Density of Si7Ge3 (Imm2) as a function of pressure

The density of Si7Ge3 (Imm2) depends on the pressure. The setting at which it reaches 3.47 g/cm³, within 0.01 g/cm³, is located here by calculations with Tersoff in LAMMPS 22 Jul 2025. Calculations can be performed only at the following settings: 0, 2, 4 and 6 GPa.

The search begins at 2 GPa, where the value obtained is 3.38 g/cm³. At this stage the result is too low. It is known that pressure raises the density, and the search therefore moves to 6 GPa, where the value is 3.51 g/cm³. On a linear estimate from the preceding two runs, the target should be met near 4.8 GPa. The next run is at 4 GPa, the nearest setting available, and gives 3.45 g/cm³. Between the adjacent settings 4 GPa and 6 GPa the result passes the target of 3.47 g/cm³, yet neither falls within the tolerance. Interpolating linearly gives about 4.7 GPa as the point where the target would be reached. Of the two, 4 GPa comes closest, at 3.45 g/cm³.